## Search over biaxial strain in the (001) plane for a target density of AlFeBi2O6 (Pmm2)

Runs with rev-vdW-DF2 in VASP were carried out on AlFeBi2O6 (Pmm2) to find the biaxial strain in the (001) plane that gives a density of 7.65 g/cm³, within 0.01 g/cm³. Runs are possible at -1, 0, +1 and +2 % and at no other settings.

A first run was made at 0 %, giving 7.75 g/cm³. It is known that stretching a crystal usually lowers its density. As the current value is too high, +2 % is chosen for the next run, and a value of 7.64 g/cm³ is obtained. The value is accepted, since it falls within the tolerance of the target. The search ends after two runs.